# Screening crystals that contain scandium for a chosen band gap

Among 12 crystals that contain scandium, we seek one whose band gap is 1.41 eV, to within 0.20 eV. Each candidate is calculated in turn with LDA, using GPAW 26.7.0. The structures on which these results rest had been relaxed with PBEsol beforehand.

We have at our disposal the mean atomic mass of each candidate, listed in the table below.

```
candidate   structure  mean atomic mass (u)
YScInN3          P3m1                    48
LaYScAlO6          R3                    40
KScTi2O6        I-42m                    28
ScInSi2O7          C2                    30
Sc2SiGeO7          Cm                    28
Sc3In2N5         C2/m                    43
ScGaIn2As4       P3m1                    81
ScAl2InO6        Imm2                    31
Sc2ZnSe4       spinel                    67
NaScTi2O6       Fm-3m                    26
LuScInN3         Imm2                    63
LiScO2       I4_1/amd                    21
```

Earlier results for crystals that contain scandium show that those with a higher mean atomic mass mostly have a smaller band gap. This guides the choice of the next candidate.

For KScTi2O6, the first candidate, the band gap is found to be 2.03 eV. The value lies above the target, which points to a crystal with a higher mean atomic mass. For LaYScAlO6, with 40 u, the result is 4.27 eV. For LaYScAlO6, the value moved away from the target rather than toward it. The mean atomic mass is therefore not the only factor, and the search goes on. Since the value is too high, the next candidate should have a higher mean atomic mass. We choose ScGaIn2As4 (81 u), which gives 0.15 eV. A linear estimate from the last two results places the target near a mean atomic mass of 68 u. The closest remaining candidate is Sc2ZnSe4, with 67 u. It yields 0.00 eV. The rule of thumb fails for Sc2ZnSe4, whose result lies further from the target. Other factors besides the mean atomic mass must play a part. We continue the search. Since the value is too low, the next candidate should have a lower mean atomic mass. We choose YScInN3 (48 u), which gives 1.10 eV. The last two results suggest, on a straight line, a mean atomic mass of about 43 u. We therefore calculate Sc3In2N5, whose mean atomic mass of 43 u is the closest remaining, and obtain 1.33 eV. This crystal is therefore the one sought, and the search ends here.